The question here is at which share of P replaced by N the volume per atom of Al2AsP (P3m1) reaches 15.8 Å³, within 0.3 Å³. We'll answer it with r2SCAN calculations in GPAW. The runs are limited to 0, 33.3, 66.7 and 100 %, with nothing in between.

Our first run is at 66.7 %, and it comes out at 17.6 Å³. The value is above the target, but one run doesn't tell us which way to move. At 33.3 % we get 19.5 Å³. If you draw a straight line through the last two points, it reaches the target near 98 %. So we go to 100 %, the closest available, and get 16.0 Å³. This result meets the target within the tolerance, and with three runs made, we're finished.